Here the biaxial strain in its plane is varied until the calculated electron affinity of ZrBrN (single layer) lies within 0.010 eV of 4.723 eV. All runs use PBEsol in VASP 6.6.1. Calculations are limited to a fixed set of settings, namely -2, -1, 0, +1 and +2 %.

The initial run is made at 0 % and returns 4.621 eV. As the result is too low and the direction of change is not yet known, the workflow tries +1 % next and obtains 4.676 eV.

A straight line through the last two runs reaches the target at about +1.9 %. The nearest available setting is +2 %, which gives 4.720 eV. Since the result falls inside the tolerance, the search is complete after three runs.